Si3Ge4Sn (I-42m): finding the right share of Si replaced by Pb for a target formation energy

This search looks for the share of Si replaced by Pb that brings the formation energy of Si3Ge4Sn (I-42m) to 0.104 eV/atom (tolerance 0.009 eV/atom). Calculations use PBEsol in the unnamed plane-wave code. The available settings are limited to 0, 33.3, 66.7 and 100 %, and the answer must be sought among these.

At 100 % the first run comes out at 0.224 eV/atom. Since the first run already used an extreme setting and its value was too high, the search can only move one way. 66.7 % is next and gives 0.174 eV/atom. Drawing a straight line through the last two points puts the target near 20 %. So next is 33.3 %: 0.107 eV/atom. This falls within the tolerance of the target, and the search ends after three runs.